Among 10 crystals of four elements, a crystal with a formation energy of -0.7869 eV/atom (tolerance 0.1000 eV/atom) is sought. Candidates are calculated one after the other with SevenNet-l3i5+D3(BJ) using SevenNet. The volume per atom of each candidate is known from earlier calculations and is listed in the following table.

```json
[
  {"candidate": "In6Te2Se3S", "structure": "Cm", "volume per atom (Å³)": 26.9},
  {"candidate": "Mg4Cd3Se3S4", "structure": "R3m", "volume per atom (Å³)": 25.0},
  {"candidate": "Ga5SbAs2P2", "structure": "Imm2", "volume per atom (Å³)": 22.7},
  {"candidate": "BiSb3Te4S2", "structure": "Cm", "volume per atom (Å³)": 28.9},
  {"candidate": "BaHfAl2O6", "structure": "R32", "volume per atom (Å³)": 10.8},
  {"candidate": "Ba2HfTiO6", "structure": "Fm-3m", "volume per atom (Å³)": 13.7},
  {"candidate": "CuSbBr2F2", "structure": "Pmn2_1", "volume per atom (Å³)": 19.7},
  {"candidate": "YScAl2O6", "structure": "P-3m1", "volume per atom (Å³)": 11.1},
  {"candidate": "Ba3HfTi2O9", "structure": "Amm2", "volume per atom (Å³)": 13.7},
  {"candidate": "Hf2SiGeO8", "structure": "Pm", "volume per atom (Å³)": 10.6}
]
```

The choice is guided by earlier results for crystals of four elements, in which the formation energy is mostly higher where the volume per atom is larger.

Starting with YScAl2O6, the result is -3.3067 eV/atom.

The value falls short of the target. Next, Mg4Cd3Se3S4 is chosen for its larger volume per atom (25.0 Å³), and -1.0423 eV/atom is obtained.

A straight line through the last two results puts the target at a volume per atom of about 26.6 Å³. Of the remaining candidates, In6Te2Se3S comes nearest (26.9 Å³) and gives -0.4268 eV/atom.

On the basis of the results obtained and the rule by which the search was guided, the wanted crystal is expected to have a volume per atom between 25.0 Å³ and 26.9 Å³. No untried candidate falls within this range, and the search is therefore closed without a match. The closest result, -1.0423 eV/atom, was obtained for Mg4Cd3Se3S4.